This section searches for the pressure that gives Ba3ZrTi2O9 (Pmm2) a lattice parameter a of 3.98 Å, within 0.01 Å, using PET-MAD-S 1.6 in UPET 0.3.1. Only the settings 0, 4, 8 and 16 GPa can be used for runs.

At 4 GPa, the first calculation gives 4.05 Å.

So far the result is too high, and pressure usually shortens the lattice parameters. The search therefore moves to 8 GPa, on the side that corrects this, and obtains 4.02 Å.

A linear estimate based on the last two runs points to about 13.3 GPa. At 16 GPa, the closest setting available, we obtain 3.97 Å.

That is close enough to 3.98 Å to fall within the tolerance, and the search stops after three runs.